Search over share of Pb replaced by Cd for a target density of Pb2SeS (P4/mmm)

The task is to find the share of Pb replaced by Cd at which Pb2SeS (P4/mmm) has a density of 6.43 g/cm³, within 0.07 g/cm³. The calculations use r2SCAN in VASP 6.6.1. Runs are possible only at 0, 25, 50, 75 and 100 %.

The search begins at 25 %, which gives 7.47 g/cm³. The value is too high. A single run gives no direction, so the next try is at 75 %. The result is 6.84 g/cm³.

That moved toward the target but stopped short. A run further on, at 100 %, gives 6.42 g/cm³. This is within the tolerance. The search ends.